### Matching a target band gap within a set of crystals of space group Imm2

The aim of this numerical experiment is to find, among 10 crystals of space group Imm2, one whose band gap is 1.396 eV within 0.200 eV. The band gap is calculated with HSE06@PBE in GPAW, one candidate at a time. The structures used here were not relaxed in the present calculations but had previously been relaxed with PBE.

The table below gives the known mean atomic mass of all candidates.

```
candidate   mean atomic mass (u)
AlB4Sb5                    67.90
Al3As2P                    43.63
NaLaZr2O6                  44.03
MgHfAl2O6                  35.28
BeCd2Se2S                  70.64
KNa2AuO2                   52.34
Al4GaAs2P3                 42.04
In2Se3                     93.31
Zn2CdS3                    56.56
B3PN2                      15.24
```

The choice of candidate follows a trend seen in earlier results for crystals of space group Imm2: where the mean atomic mass is higher, the band gap is mostly smaller.

The first candidate is Zn2CdS3, for which the band gap comes out as 2.563 eV.

This is too high, so the next candidate should have a higher mean atomic mass. We choose BeCd2Se2S, whose mean atomic mass is 70.64 u, and obtain 1.917 eV.

Since the result lies above the target, we turn to a crystal with a higher mean atomic mass, namely In2Se3 at 93.31 u. It gives 1.009 eV.

With the target set at 1.396 eV, the computed values and the rule behind the search indicate that the crystal sought should have a mean atomic mass somewhere between 70.64 u and 93.31 u. None of the untried candidates lies in that range, so the search ends after three runs. The result that came nearest was 1.009 eV, obtained for In2Se3.